# Determination of the thickness of a film with (110) faces that sets the work function of LiZn (CsCl type)

This search looks for the thickness of a film with (110) faces that gives LiZn (CsCl type) a work function of 3.39 eV, allowing 0.01 eV. All runs are done in VASP with PBEsol. Runs are possible only at the following settings: 4.3, 8.6, 12.9 and 17.2 Å.

The search starts at 8.6 Å, which gives 3.30 eV. Too low. A second run at 4.3 Å is needed to see which way the value moves. It gives 3.02 eV. Since the result moved away from the target, the search turns to 12.9 Å. It gives 3.39 eV. The value is within the tolerance. The search ends.

For reference, the runs described above are listed below in order of execution.

```
thickness (Å)  work function (eV)
8.6                          3.30
4.3                          3.02
12.9                         3.39
```